Finding a target band gap among crystals of space group P-3m1 that contain carbon

I am searching 9 crystals of space group P-3m1 that contain carbon for a band gap of 1.01 eV, within 0.05 eV, calculating one candidate at a time with TPSS in VASP 6.6.1.

I collected the volume per atom of the candidates from earlier calculations:

| candidate | volume per atom (Å³) |
|---|---|
| Zr2CN | 12.61 |
| Na2PtC2 | 18.63 |
| Ge3C | 18.18 |
| Hf2CN4 | 12.35 |
| Rb2PtC2 | 27.11 |
| Cs2PtC2 | 29.83 |
| K2PtC2 | 24.58 |
| Nb2VCN2 | 10.28 |
| TaNb2CN2 | 10.96 |

For crystals of space group P-3m1 that contain carbon, earlier results suggest that when the volume per atom is larger, the band gap is mostly larger as well. That guides my next pick.

I started with Zr2CN and got 0.00 eV. Below target. Next candidate: Na2PtC2, volume per atom 18.63 Å³, which is larger. It gives 0.32 eV. Too low. I moved to K2PtC2, whose volume per atom is larger (24.58 Å³), and got 0.99 eV. This is within tolerance, so the search ends here after three runs.